The task is to find which of 10 crystals of three elements has an effective electron mass of 0.17 mₑ, to within 0.03 mₑ. We work through the candidates one by one. The calculations use PBEsol in GPAW 26.7.0. For each candidate, the band gap is already known from earlier calculations. The table shows these values.

```
candidate	band gap (eV)
CdPbS2 (P3m1)	1.0
Al4AsP3 (P-43m)	1.2
CdHgS2 (Pmc2_1)	0.3
NaNbO3 (Amm2)	2.2
CaMoO4 (I4_1/a)	3.4
Ge2SnN4 (R3m)	1.0
NaSbF6 (Fm-3m)	5.2
Ga2TeS2 (I4_1md)	2.0
K4CdBi2 (R-3m)	0.4
Cd5SeS4 (Imm2)	0.8
```

For crystals of three elements, earlier results show that the band gap and the effective electron mass mostly rise together. So a larger band gap points to a larger effective electron mass. I chose candidates with this in mind.

The search begins with CdPbS2. Its effective electron mass is 0.39 mₑ.

This is too high. So we pick a crystal with a smaller band gap: K4CdBi2, with 0.4 eV. It gives 0.17 mₑ.

It meets the target within the tolerance. The search needed two runs to find this crystal.